Surface energy of films that contain indium: search for a target value

The aim is a crystal among 11 films that contain indium whose surface energy is 0.73 J/m², within 0.04 J/m². The surface energy is obtained with r2SCAN in the unnamed code for one candidate after another. For each candidate, the mean nearest-neighbour distance is known from earlier calculations:

| candidate | crystal structure | film | mean nearest-neighbour distance (Å) |
|---|---|---|---|
| ZnInAsTe(11-20) | R3m | 6.4 Å | 2.523 |
| Y2ScInN4(100) | I-4m2 | 12.0 Å | 2.285 |
| Li2ScInO4(100) | I-4m2 | 10.6 Å | 2.106 |
| In2AgAsSe2(100) | I-4m2 | 4.3 Å | 2.546 |
| GaIn2P3(11-20) | P3m1 | 10.1 Å | 2.437 |
| AlIn4Sb5(010) | Cm | 9.1 Å | 2.762 |
| In2CuAsSe2(100) | I-4m2 | 4.2 Å | 2.483 |
| Ca2InN(001) | Cmcm | 7.5 Å | 2.495 |
| MnInCu4(10-10) | P6_3mc | 12.7 Å | 2.535 |
| YAlInN3(11-20) | P3m1 | 9.7 Å | 2.042 |
| In2WO6(001) | P4_2/mnm | 14.5 Å | 1.964 |

For films that contain indium, earlier results link the mean nearest-neighbour distance to the surface energy: where the mean nearest-neighbour distance is larger, the surface energy is mostly lower. The choice of candidates follows this.

A first calculation for In2WO6(001) yields 1.40 J/m².

The result exceeds the target. Y2ScInN4(100), whose mean nearest-neighbour distance is larger at 2.285 Å, follows and gives 1.06 J/m².

A straight line through the last two results puts the target at a mean nearest-neighbour distance of about 2.597 Å. In2AgAsSe2(100) comes nearest among those left, at 2.546 Å, and gives 0.38 J/m².

A linear estimate from the last two results gives a mean nearest-neighbour distance of about 2.412 Å. Of the remaining candidates, GaIn2P3(11-20) (2.437 Å) is closest. It yields 0.71 J/m².

This is the crystal sought. The search took four runs.